**Screening zirconium-doped crystals by change in volume per atom**

Calculations with PBE in Quantum ESPRESSO 7.5 are used, one candidate at a time, to find which of 11 zirconium-doped crystals reaches a change in volume per atom of 1.0 %, allowing 0.1 %.

The following table gives, for each candidate, the distance to the site's neighbours obtained in earlier calculations.

```
candidate	crystal structure	defect	mean distance to neighbours (Å)
ScF3	ReO3 type	Zr-doped, cell of 32 atoms	2.0532
Sc2GaN3	P-3m1	Zr-doped, cell of 24 atoms	2.2330
Ta3NbN4	Pmm2	Zr-doped, cell of 32 atoms	2.2866
PbTiO3	P4mm	Zr-doped, cell of 30 atoms	1.9252
ScAl3O6	R3	Zr-doped, cell of 40 atoms	2.1675
LaYTa2O8	P2	Zr-doped, cell of 24 atoms	2.1310
ScPt3	Cu3Au type	Zr-doped, cell of 32 atoms	2.8346
ScAg	CsCl type	Zr-doped, cell of 32 atoms	2.9798
YSc5N6	C2/m	Zr-doped, cell of 36 atoms	2.2514
NbNiSi	half-Heusler	Zr-doped, cell of 24 atoms	2.5057
ScHf3	P6_3/mmc	Zr-doped, cell of 24 atoms	3.1781
```

For zirconium-doped crystals, earlier calculations indicate that where the distance to the site's neighbours is larger, the change in volume per atom is mostly smaller. This trend steers the search. The search opens with Zr-doped ScF3, for which the result is 1.9 %. That is too high, so a crystal with a larger distance to the site's neighbours is chosen next: Zr-doped NbNiSi, whose distance to the site's neighbours is 2.5057 Å. It gives 0.9 %. With this the result falls inside the tolerance, which identifies the crystal that was looked for.